Among 10 crystals that contain indium, we calculate the maximum zone-centre phonon frequency without LO shift of one candidate at a time with SevenNet-l3i5 in SevenNet, looking for one within 20.0 cm⁻¹ of 445.9 cm⁻¹. The mean atomic mass of every candidate is already known:

```json
[
  {"candidate": "AlInCu2O4 (P2/m)", "mean atomic mass (u)": 42},
  {"candidate": "GaIn4SbAs4 (I4mm)", "mean atomic mass (u)": 95},
  {"candidate": "GaIn2As3 (Imm2)", "mean atomic mass (u)": 87},
  {"candidate": "Ga2InSbN4 (P-42m)", "mean atomic mass (u)": 54},
  {"candidate": "In2AsP (Pm)", "mean atomic mass (u)": 84},
  {"candidate": "YScInN3 (I4mm)", "mean atomic mass (u)": 48},
  {"candidate": "MgIn3 (P4/mmm)", "mean atomic mass (u)": 92},
  {"candidate": "In2O3 (P-4m2)", "mean atomic mass (u)": 56},
  {"candidate": "Sc4InN5 (C2/m)", "mean atomic mass (u)": 36},
  {"candidate": "GaInO3 (R32)", "mean atomic mass (u)": 47}
]
```

Among crystals that contain indium, a higher mean atomic mass has mostly gone together with a lower maximum zone-centre phonon frequency without LO shift in earlier results. That helps decide which candidate to try.

Our first calculation, for GaInO3, gives 604.6 cm⁻¹. The value lies above the target. A crystal with a higher mean atomic mass should help, so In2O3 (56 u) is next, giving 566.5 cm⁻¹. The linear estimate from the last two results is a mean atomic mass of about 84 u. That makes In2AsP, with 84 u, the nearest remaining match, and it gives 317.6 cm⁻¹. So the search closes without a find. To reach the target of 445.9 cm⁻¹, the guiding rule and the numbers gathered so far call for a mean atomic mass between 56 u and 84 u. None of the candidates left to try sits there, and the nearest value we saw was 566.5 cm⁻¹, for In2O3.